**Choosing the pressure at which KI (rock salt) attains a required minimum direct gap**

We want the pressure at which KI (rock salt) has a minimum direct gap of 5.25 eV, within 0.03 eV. To find it, runs are made with HSE06@PBE in GPAW 26.7.0. All structures had first been relaxed with PBEsol, and the calculations were then done on them. Calculations can be run only at the following settings: 0, 1, 2, 3 and 4 GPa.

At 0 GPa, the starting point, the result is 4.91 eV. With the first run already at an end of the range and its value too low, there was just one direction left to go. Moving that way to 2 GPa gave 5.24 eV. The value lies inside the tolerance, so the search finishes with two runs.